## Search among crystals of space group R-3m for a set Fermi velocity

There are 8 crystals of space group R-3m. We need one with a Fermi velocity of 3.23 ×10⁵ m/s within 0.10 ×10⁵ m/s. Each candidate is run separately with vdW-DF-C09 in SIESTA. Geometry relaxation was done with a different method, PBEsol, before these calculations.

The search starts from the known mean atomic mass of each crystal, listed here.

| candidate | mean atomic mass (u) |
|---|---|
| TaWC2 | 97.20 |
| W3Mo | 161.87 |
| FePd | 81.13 |
| CoCu | 61.24 |
| FeW3 | 151.84 |
| VWC2 | 64.70 |
| ReW3 | 184.43 |
| NbWC2 | 75.19 |

In earlier results for crystals of space group R-3m, mean atomic mass and Fermi velocity mostly rise together. A higher mean atomic mass points to a higher Fermi velocity. The next candidate is picked on that basis.

We start with NbWC2. Result: 7.04 ×10⁵ m/s.

The result is above target. We move to a lower mean atomic mass and pick CoCu (61.24 u). Result: 3.27 ×10⁵ m/s.

This crystal fits the target 3.23 ×10⁵ m/s. The search ends here, after two runs.